The density of AlB5N6 (P3m1) depends on the strain along [1-100] under uniaxial stress. We seek the setting that gives 3.38 g/cm³, within 0.01 g/cm³, using calculations with PBE in VASP. Only the settings -2, -1, 0, +1 and +2 % may be used for runs. Intermediate values are not accessible.

The calculation at −1 %, our starting point, gives 3.43 g/cm³.

As the value found so far is too high and stretching a crystal usually lowers its density, the search continues with +1 %. The result at this setting is 3.38 g/cm³.

This agrees with the target within the tolerance, and the search concludes.